## Exercise: choosing from crystals that contain niobium by density of states near the Fermi level

The exercise asked which of 10 crystals that contain niobium had a density of states near the Fermi level of 0.403 states/eV per atom, within 0.040 states/eV per atom. The density of states near the Fermi level was calculated with PBEsol in GPAW, one candidate at a time.

Each candidate's mean nearest-neighbour distance had been calculated earlier. The values were as follows.

```
candidate          structure  mean nearest-neighbour distance (Å)
NbAl2                 P6/mmm                               2.6475
Nb3Pt                  Pm-3n                               2.6385
TaNbMoC3                P3m1                               2.1962
YNb                     R-3m                               3.1546
Hf3NbAlSi3                Pm                               2.5583
NbWSi4                  Amm2                               2.6098
SrNbO3      cubic perovskite                               2.1726
TiNbMo2                 P2/m                               2.7008
TaNbRh6               P4/mmm                               2.7231
Hf2TiNbN4               Pmmm                               2.1879
```

For crystals that contain niobium, earlier results indicated that a larger mean nearest-neighbour distance mostly went with a higher density of states near the Fermi level. We used this to choose among the candidates. Starting with TiNbMo2, we found a density of states near the Fermi level of 1.137 states/eV per atom. Since the last result was too high, a candidate with a smaller mean nearest-neighbour distance was taken. For Hf2TiNbN4 (2.1879 Å), 0.386 states/eV per atom was obtained. With the value inside the tolerance around the target of 0.403 states/eV per atom, this crystal was the answer, found after two runs.